Using PBE in the unnamed code, I searched for the share of In replaced by Bi at which the calculated mean nearest-neighbour distance of InAgO2 (R-3m) equals 2.147 Å to within 0.002 Å. Calculations can be carried out only at the following settings: 0, 33.3, 66.7 and 100 %.

I began at 0 % and obtained 2.127 Å. My first run, at an end of the range of settings, fell short of the target. With every remaining setting on one side of it, I continued with 33.3 % and obtained 2.140 Å. A straight line through the last two runs reaches the target at about 51 %. The nearest available setting is 66.7 %, which gave 2.148 Å. This is close enough to 2.147 Å to fall within the tolerance, so no further runs were needed.